This search finds the shear strain between [100] and [001] that brings the mean nearest-neighbour distance of BaHf2PbO6 (P4/mmm) to 2.255 Å, with a tolerance of 0.001 Å. All runs were done with MACE-MPA-0 in MACE. For this question, the choice is limited to 0, +1.8, +3.6 and +5.4 %, since those are the only settings at which runs are possible.

Starting at +3.6 %, we obtain 2.250 Å. Since the value is too low and one run says nothing about direction, we add a run at 0 %, which yields 2.260 Å.

A straight line through the last two runs reaches the target at about +1.8 %. The nearest available setting is +1.8 %, which gives 2.255 Å. That result is close enough to the target, and the search ends.